Using PET-OMAD-S in UPET 0.3.1, we calculate the transverse speed of sound of 9 crystals of space group Im-3m that contain silver one by one until a value of 2.099 km/s, within 0.030 km/s, turns up. The mean atomic masses of all candidates are available beforehand and listed here:

```
candidate	mean atomic mass (u)
Mg4AgAu3	100
Sc4Ag3Rh	76
AgSe3	86
YSc3Ag4	82
Y3ScAg4	93
Sc4Cu3Ag	60
Sc4AgRh3	75
AgTe3	123
Sc4CuAg3	71
```

Earlier results for crystals of space group Im-3m that contain silver show that those with a higher mean atomic mass mostly have a lower transverse speed of sound. We use this to guide the choice. Candidate one: Sc4Cu3Ag. Result: 2.583 km/s. That result is too high, so a crystal with a higher mean atomic mass comes next: AgSe3, whose mean atomic mass is 86 u. It gives 1.660 km/s. The linear estimate from the last two results points to a mean atomic mass near 74 u. The nearest remaining crystal is Sc4AgRh3 (75 u), which gives 2.331 km/s. The value is above the target. A higher mean atomic mass is therefore sought, and YSc3Ag4 (82 u) is calculated next, giving 2.105 km/s. The result is close enough to 2.099 km/s, so we have found the crystal we were after.